Among 12 crystals with the Heusler structure that contain palladium, the task is to find one with a Fermi velocity of 6.7 ×10⁵ m/s, within 0.2 ×10⁵ m/s. The Fermi velocity is calculated with LDA in Quantum ESPRESSO, one candidate at a time.

The table below lists the mean nearest-neighbour distance of every candidate, taken from earlier calculations.

```
candidate	mean nearest-neighbour distance (Å)
YPd2Sn	2.871
LiHfPd2	2.701
Li2AuPd	2.542
InAuPd2	2.741
LiPd2Ge	2.567
HfInPd2	2.789
ScAlPd2	2.702
HfGaPd2	2.720
YInPd2	2.866
ScGaPd2	2.697
ScPd2Sn	2.784
Li2CdPd	2.614
```

The selection is guided by a trend seen in earlier results for crystals with the Heusler structure that contain palladium: a larger mean nearest-neighbour distance mostly comes with a lower Fermi velocity.

Starting with LiPd2Ge, the calculated Fermi velocity is 7.3 ×10⁵ m/s. This is too high, so the next candidate has a larger mean nearest-neighbour distance: Li2CdPd, whose mean nearest-neighbour distance is 2.614 Å. It gives 9.3 ×10⁵ m/s. Contrary to the rule of thumb, Li2CdPd moved the result further from the target. This shows that the mean nearest-neighbour distance is not all that matters. We continue. Since the value is too high, the next choice is InAuPd2, with a larger mean nearest-neighbour distance of 2.741 Å. The result is 9.2 ×10⁵ m/s. The result is above the target. We therefore move to a crystal with a larger mean nearest-neighbour distance, namely YInPd2 (2.866 Å), which gives 6.7 ×10⁵ m/s. This crystal meets the requirement, and the search ends here.